Among 9 crystals of space group P-6m2, a crystal is sought with a Debye temperature of 335.19 K, within a tolerance of 10.00 K. The Debye temperature of each candidate is calculated in turn with PET-OMat-S, using UPET. The table below lists the mean nearest-neighbour distance of each candidate, taken from earlier calculations.

| candidate | mean nearest-neighbour distance (Å) |
|---|---|
| Ti3SeS2 | 2.501 |
| V3Mn3Sn2 | 2.530 |
| Co6WMo | 2.495 |
| AlMoC2 | 2.019 |
| Co3SiGe | 2.286 |
| Co2CuAg | 2.562 |
| LiLu2ZnIn2 | 2.907 |
| Y2NiSi3 | 2.554 |
| CdNi4Ge | 2.436 |

Previous results for crystals of space group P-6m2 indicate that the Debye temperature is mostly lower where the mean nearest-neighbour distance is larger. This relation informs the selection.

The first calculation, for Y2NiSi3, gives a Debye temperature of 382.40 K.

The result lies above the target. A candidate with a larger mean nearest-neighbour distance is therefore selected, namely Co2CuAg, at 2.562 Å, and its calculation yields 338.39 K.

This crystal is therefore the one sought, and the search ends.